# GaCuO2 (R3m): adjusting pressure to obtain a required volume per atom

This brief records a search for the pressure that brings the volume per atom of GaCuO2 (R3m) to 11.44 Å³, to within 0.03 Å³, using WC as implemented in SIESTA. The runs were restricted to 0, 1.5, 3 and 6 GPa, and no other settings can be evaluated.

The search begins at 0 GPa, which gives 12.00 Å³. At this stage the result is too high. It is known that pressure lowers the volume per atom. The search therefore moves to 1.5 GPa, where the value is 11.85 Å³.

A linear estimate from the last two results places the target near 5.6 GPa. At 6 GPa, the closest setting available, the value is 11.46 Å³. With this result inside the tolerance, the search stops.

For reference, every run from the preceding account is given below in the sequence in which it was made.

```
pressure (GPa)  volume per atom (Å³)
0                              12.00
1.5                            11.85
6                              11.46
```